Setting the ionisation energy of BN (single layer) by means of share of B replaced by Al

Runs with PBE+D3 in CP2K 2026.2 are used to find the share of B replaced by Al at which BN (single layer) reaches an ionisation energy of 5.778 eV. A deviation of up to 0.050 eV is accepted. Calculations are available only at 0, 25, 50, 75 and 100 %.

The starting point is 50 %. There the value is 5.420 eV. The target is higher than this. To learn which way to go, a second run is made at 0 %. It yields 5.909 eV.

By a straight line through the last two results, the target lies at about 13 %. Of the available settings, 25 % is nearest. It yields 5.641 eV. Settings 0 % and 25 % are neighbours. One result lies above 5.778 eV, the other below it. Both are outside the tolerance. The closer result belongs to 0 % and is 5.909 eV. A linear estimate places the target at about 12 %.

The runs described above are listed below in the order in which they were made.

```
share replaced (%)  ionisation energy (eV)
50                                   5.420
0                                    5.909
25                                   5.641
```